The search covers 9 single layers and looks for an electron affinity of 4.7 eV within 0.1 eV. Each candidate is calculated in turn with rSCAN in VASP 6.6.1. Geometries were relaxed with PBE in a preceding step.

Each candidate's band gap, as obtained in earlier calculations, is given here.

```
candidate	band gap (eV)
Bi2Te2Se	1.1
Bi2S3	1.7
GaSbTe2Se	0.9
InCl	3.1
Sb2S3	1.4
SbAsTe2Se	0.4
SnPbO2	2.8
CrPSe4	0.6
Sn2Pb2SO3	2.2
```

Earlier results for single layers indicate that those with a larger band gap mostly have a smaller electron affinity, and the search uses this.

Sb2S3 comes first and gives 4.3 eV. This is too low, so the next candidate has a smaller band gap: Bi2Te2Se, with 1.1 eV. It gives 4.6 eV. The search stops here, since this crystal matches 4.7 eV.